We search 14 crystals that contain aluminium for one whose Young's modulus equals 248.5 GPa within 9.0 GPa. Each candidate in turn gets a calculation with HSE06 in VASP.

We know the volume per atom of each candidate from earlier calculations, and the table shows these values.

```
candidate    structure  volume per atom (Å³)
AlAgS2            P3m1                18.354
Al2GaAg3S6        P31m                18.529
Mg2AlGa3O8        R-3m                10.144
AlCdPS             R3m                22.515
Al4CSN2          I-42m                12.552
Al2CuAuSe4         I-4                23.013
LaAlO3            R-3c                10.834
AlCuSe2          I-42d                21.888
AlCd2AgTe4       I-42m                33.068
AlAgTe2          P-4m2                30.773
Ca2NbAlO6        Fm-3m                11.218
AlAgHg2Te4       I-42m                33.030
Al4GaSb2As3      I-4m2                25.240
AlGa2Ag3S6        P31m                18.731
```

Earlier results for crystals that contain aluminium show that those with a larger volume per atom mostly have a lower Young's modulus, and this guides the choice of the next candidate.

A first calculation for AlGa2Ag3S6 yields 72.4 GPa.

This is too low, so the next candidate has a smaller volume per atom: LaAlO3, with 10.834 Å³. It gives 260.3 GPa.

The last two points, on a straight line, place the target near a volume per atom of 11.330 Å³. We choose Ca2NbAlO6, whose volume per atom of 11.218 Å³ comes closest, and obtain 285.0 GPa.

Ca2NbAlO6 does not follow the rule of thumb: its result lies further from the target, so more than the volume per atom matters. A larger volume per atom should bring the value down, so we try Al4CSN2 (12.552 Å³) and find 244.9 GPa.

This value meets the target of 248.5 GPa, so the search has found its crystal.